### Searching among point defects in crystals that contain oxygen for a given substitution energy

Here the question is which crystal among 11 point defects in crystals that contain oxygen reaches a substitution energy of 2.6 eV, within 0.2 eV. We calculate the substitution energy candidate by candidate with PBEsol in the unnamed code. The following table shows the change in volume per atom for each candidate, as obtained in earlier calculations.

```
candidate	crystal structure	defect	change in volume (%)
LiAlO2	P4_12_12	Co-doped, cell of 32 atoms	1.0
NaAlO2	R-3m	Ge-doped, cell of 64 atoms	1.5
SiO2	P3_221	Cd-doped, cell of 54 atoms	2.6
LiLa2FeO6	R-3	Ir-doped, cell of 40 atoms	2.0
LiTi2O4	Imm2	N-doped, cell of 35 atoms	0.9
CaO	rock salt	As-doped, cell of 32 atoms	5.8
Al3GaO6	R3	Cd-doped, cell of 40 atoms	2.2
BiFeO3	R3c	Se-doped, cell of 40 atoms	3.2
Mg3Zn2O5	I4/mmm	Bi-doped, cell of 50 atoms	4.9
ZnGa2O4	spinel	P-doped, cell of 28 atoms	4.8
Sr2NbAlO6	Fm-3m	Pb-doped, cell of 40 atoms	5.4
```

For point defects in crystals that contain oxygen, earlier results suggest that a larger change in volume per atom mostly goes with a higher substitution energy. This trend helps us decide which candidate to try next.

As a first candidate we take Ge-doped NaAlO2, which gives 5.8 eV. Because the value is above the target, we look for a smaller change in volume per atom and take N-doped LiTi2O4 (0.9 %). Its result is 2.6 eV. That makes this crystal the one sought, and no further candidates need to be checked.